We look for the biaxial strain in the (0001) plane that brings the mean nearest-neighbour distance of ScInN2 (R-3m) to 2.2803 Å, allowing a tolerance of 0.0020 Å. The calculations use PBE in SIESTA. Since calculations could be done at -2, -1, 0, +1 and +2 % only, the question must be answered among these values.

Starting at 0 %, we find 2.2923 Å. At present the result is too high. We know that stretching a crystal usually moves its atoms apart, and this points towards -1 %. That setting gives 2.2805 Å. That is close enough to 2.2803 Å, and the search stops after two runs.